## Picking a crystal by its formation energy from crystals that contain silver

Here we have 13 crystals that contain silver, and we look for one with a formation energy of 0.42 eV/atom, within 0.04 eV/atom. The formation energy is calculated for one candidate at a time with PBEsol in VASP 6.6.1. The table below lists the mean atomic mass of each candidate, which we already know.

| candidate | mean atomic mass (u) |
|---|---|
| AlNiCuAg (P4mm) | 64 |
| NaAgH2O2 (Pm) | 27 |
| Ga2Ag2Au (Aea2) | 110 |
| Zn2Ag4Si2S7O (P1) | 54 |
| Na3Ag2Cl5 (Immm) | 46 |
| BaAg4SbP (R3m) | 103 |
| Co2AgSn (Pmm2) | 86 |
| YAg3Br6 (Fm-3m) | 89 |
| EuCd2Ag3 (Cmmm) | 117 |
| Ni4AgPdSn2 (R3m) | 86 |
| Al6Ag2AsP3Te4 (Fmm2) | 66 |
| Co2AgW (P4/mmm) | 102 |
| AgH2ClO (Cmcm) | 32 |

For crystals that contain silver, a higher mean atomic mass mostly goes with a higher formation energy, as earlier results show. That helps us decide which candidate to try.

First we calculate Co2AgSn and get a formation energy of 0.22 eV/atom.

To bring the value up, we go to a crystal with a higher mean atomic mass: Co2AgW, at 102 u. This gives 0.43 eV/atom.

That is the crystal we wanted. The search ends here.